Worked exercise: from a list of 11 crystals of four elements, identify one with a band gap of 0.6 eV, give or take 0.1 eV. The calculations use r2SCAN+D3(BJ) in the unnamed plane-wave code and are done one by one.

For each candidate the mean nearest-neighbour distance has been calculated before, and the values are listed in the table.

```
candidate    structure  mean nearest-neighbour distance (Å)
Cd2SiSnO6           R3                                 1.91
Hf4Ta3VSi8        Pmm2                                 2.59
BaBiAsO6          P312                                 1.97
ZrHf4Ti3S16      P-3m1                                 2.49
In4TeSeS2           Cm                                 2.58
HfSn2Se2S4        P3m1                                 2.59
AlGa4InP6           R3                                 2.37
AlGa2In3Sb6         C2                                 2.70
In2Cu2SeS3          C2                                 2.35
BiSb3Se4S2          Pm                                 2.70
BaSrTi2O6         P4mm                                 2.08
```

Earlier results for crystals of four elements show that those with a larger mean nearest-neighbour distance mostly have a smaller band gap. We use this to guide the choice.

Starting with BaBiAsO6, the calculation gives 2.3 eV. The result is above the target. The next candidate should have a larger mean nearest-neighbour distance, and ZrHf4Ti3S16, at 2.49 Å, gives 0.6 eV. This is the crystal that meets the target of 0.6 eV, and we stop after two runs.